### Dependence of the density of Ni3PtSiGe3 (Pm) on the biaxial strain in the (001) plane and choice of a working point

For Ni3PtSiGe3 (Pm), the biaxial strain in the (001) plane is to be found at which the density comes to 9.50 g/cm³ ± 0.01 g/cm³. Each setting is calculated with PBEsol in VASP. Within this protocol, a run can be made at each of -3.6, -2.4, -1.2 and 0 %, and at no setting outside this list.

We begin at -3.6 %, which yields 9.68 g/cm³.

The value so far is too high. Since stretching a crystal usually lowers its density, the next run moves to -1.2 %, which gives 9.50 g/cm³.

That is within the tolerance, and no further run is needed.